## Finding the share of Co replaced by Ir at which MnCoGe2 (P6/mmm) reaches a set formation energy

Which share of Co replaced by Ir brings the formation energy of MnCoGe2 (P6/mmm) to −0.08 eV/atom, within 0.01 eV/atom? Calculations with PBEsol, done in the unnamed code, settle this. Calculations can be done at 0, 33.3, 66.7 and 100 % and at no other setting.

Start at 66.7 %. The run gives −0.14 eV/atom. Below the target. One point gives no direction. Second run at 33.3 %: −0.19 eV/atom. Wrong direction. Next run on the other side, at 100 %: −0.08 eV/atom. This matches −0.08 eV/atom within the tolerance. The search stops after three runs.